### Searching over the biaxial strain in the (001) plane for a wanted density of WMoSi4 (P2)

Here we search for the biaxial strain in the (001) plane that gives WMoSi4 (P2) a density of 8.265 g/cm³, to within 0.010 g/cm³. The calculations are done with PBEsol, using VASP 6.6.1. The settings available to us are limited to -2.4, -1.6, -0.8 and 0 %, so the search has to stay within these values.

Our first calculation is at 0 %, and the result is 8.170 g/cm³. Let us use what we know from physics. The current value is too low, and stretching a crystal usually lowers its density. That points us toward -0.8 %, and the calculation gives 8.268 g/cm³. Because this is within the tolerance, the search is finished after two runs.